**Matching a target maximum zone-centre phonon frequency without LO shift in AlIr (CsCl type) by varying the biaxial strain in the (001) plane**

For AlIr (CsCl type), a maximum zone-centre phonon frequency without LO shift of 294.3 cm⁻¹ is wanted, within 0.5 cm⁻¹. The biaxial strain in the (001) plane that gives it is found from r2SCAN calculations in the unnamed plane-wave code. The runs are limited to -1.5, -1, -0.5 and 0 %.

The first run is made at −1.5 %. It gives 304.4 cm⁻¹. Too high a value was returned by the first run. That run had been made at an extreme setting. For this reason the remaining candidates all lie on one side, and −1 % is taken next. The result is 301.8 cm⁻¹. The target is placed at about +0.44 % by a straight line through the last two runs. The run at 0 %, the nearest setting, gives 294.5 cm⁻¹. This lies within the tolerance of the target. The search is finished after three runs.